Target: a volume per atom of 18.473 Å³, within 0.010 Å³, for MoSeS (P6_3mc). Setting varied: strain along [1-100] under uniaxial stress. Method: PBE+D3(BJ) in GPAW. Calculations are available only at -0.8, 0, +0.8 and +1.6 %.

The search starts at −0.8 %, which gives 18.287 Å³.

The current value is too low, and stretching a crystal usually gives it more volume. This points to +0.8 % as the next setting. It gives 18.474 Å³.

This is within the tolerance, so the search ends.

By interpolation, the setting for exactly 18.473 Å³ is about +0.791 %.